## Which of the crystals of space group C2 comes closest to a target minimum direct gap?

Problem: among 11 crystals of space group C2, find one with a minimum direct gap within 0.100 eV of 0.638 eV. Method: LDA, in GPAW 26.7.0, calculating one candidate after another. These calculations start from structures that had already been relaxed with PBE. The mean atomic mass is already known for every candidate, as listed below.

| candidate | mean atomic mass (u) |
|---|---|
| MgSi2SnO7 | 28 |
| Zr2GeO6 | 39 |
| Si3Pb2C5 | 56 |
| Si3GeO8 | 24 |
| Al2Cu2TeSe3 | 68 |
| ScGaSi2O7 | 26 |
| Hf2GeO6 | 58 |
| HfSiO4 | 45 |
| SiO2 | 20 |
| HfSi2O6 | 37 |
| Ti2GeO6 | 29 |

For crystals of space group C2, earlier results suggest that the minimum direct gap tends to be smaller when the mean atomic mass is higher. We let this guide the search.

The first candidate is Si3Pb2C5, and its minimum direct gap comes out as 1.973 eV. The result is above the target. The next candidate should have a higher mean atomic mass, so we take Al2Cu2TeSe3 (68 u) and obtain 0.667 eV. That matches the target of 0.638 eV, and the search is complete.